The task is to find the pressure at which the lattice parameter c of TiRuBi2O6 (R-3m) reaches 14.772 Å, within 0.008 Å, using r2SCAN calculations in VASP 6.6.1. The available settings were limited to 0, 1.5, 3, 4.5 and 6 GPa.

The search begins at 1.5 GPa, with a result of 14.731 Å. It is known that pressure usually shortens the lattice parameters. With the current value too low, this points to 0 GPa, and the result there is 14.776 Å. Here the target of 14.772 Å is met within the tolerance, after two runs in total. Exactly 14.772 Å would, by interpolation between the runs, correspond to about 0.13 GPa.